A search for a set defect formation energy across point defects in crystals that contain indium

We calculate the defect formation energy of 12 point defects in crystals that contain indium one by one with PBE+D3(BJ) in VASP until one lands within 0.100 eV of 1.687 eV. The following table gives the maximum shift of a host atom of the candidates, taken from earlier calculations.

```
candidate    crystal structure                                                                defect  max. shift of a host atom (Å)
GaIn3Se4                  P3m1                            In vacancy (site 1 of 3), cell of 31 atoms                           1.36
GaIn5Te2Se4               P3m1                     Se-on-Te antisite (site 2 of 2), cell of 36 atoms                           0.09
In2TeSe                    R3m                                          Te vacancy, cell of 27 atoms                           0.51
GaInSe2                 P6_3mc                                   Ga-on-In antisite, cell of 32 atoms                           0.17
Ga3InSe4                  P3m1  In vacancy, −1% biaxial strain in the (0001) plane, cell of 31 atoms                           1.19
Ga2In2SeS3                P3m1                     Se-on-Ga antisite (site 2 of 2), cell of 32 atoms                           0.81
In4Se3S                   P3m1                            Se vacancy (site 3 of 3), cell of 31 atoms                           0.27
In3Te4                    R-3m                                     Te interstitial, cell of 29 atoms                           0.63
InTe                  P6_3/mmc                                          Te vacancy, cell of 31 atoms                           0.36
InSbTe3                    R3m                                   Te-on-In antisite, cell of 35 atoms                           0.08
GaIn3Te2Se2               P3m1                           Te vacancy (next to 3 Ga), cell of 31 atoms                           0.63
Ga3InSe3S                 P3m1                  Ga vacancy (next to 1 Ga and 3 Se), cell of 31 atoms                           1.37
```

For point defects in crystals that contain indium, earlier results link a larger maximum shift of a host atom to a higher defect formation energy in most cases, and the search follows this trend.

The first candidate is the Ga vacancy in Ga3InSe3S, with a defect formation energy of 2.318 eV. To bring the value down, we pick a crystal with a smaller maximum shift of a host atom, the In vacancy in Ga3InSe4 at 1.19 Å. It gives 2.871 eV. The In vacancy in Ga3InSe4 breaks the rule of thumb and moves the value away from the target. Other factors besides maximum shift of a host atom clearly matter, so the search proceeds. To bring the value down, we pick a crystal with a smaller maximum shift of a host atom, the Te interstitial in In3Te4 at 0.63 Å. It gives 1.754 eV. This crystal meets the target of 1.687 eV, so the search ends after three runs.